This entry records a search for the shear strain between [11-20] and [1-100] that brings the minimum direct gap of Li8SiO6 (P6_3cm) to 4.535 eV, with a tolerance of 0.005 eV. Each run uses PBEsol in VASP 6.6.1. The settings open to calculation are limited to 0, +1.5, +3 and +4.5 %.

The search begins at +3 %, which gives 4.521 eV.
As the result is too low and the direction is not yet known, a further run is made at 0 %. This gives 4.571 eV.
A linear estimate from the last two runs puts the target at roughly +2.2 %. The closest setting available is +1.5 %, and it gives 4.547 eV.
The search ends without a match. Settings +1.5 % and +3 % are neighbours whose results bracket 4.535 eV, yet both fall outside the tolerance. Of the two, +1.5 % comes closest at 4.547 eV. Linear interpolation puts the target at roughly +2.2 %.